Question: at which biaxial strain in the (001) plane does the in-plane stress of Co2Mo (cubic Laves) reach 9.2 GPa, within 1.0 GPa? Calculations with PBEsol in GPAW 26.7.0 are used to answer it. Runs are possible only at the following settings: -2.4, -1.2, +1.2 and +2.4 %.

The search starts at -1.2 %, which gives -5.9 GPa.

The current value is too low. Since more stretching needs more tensile stress, the next run moves to +1.2 %, which gives 5.2 GPa.

Fitting a straight line to the last two results puts the target near +2.1 %. The run is made at +2.4 %, the nearest available setting, and gives 9.8 GPa.

This is within the tolerance of the target, and the search stops after three runs.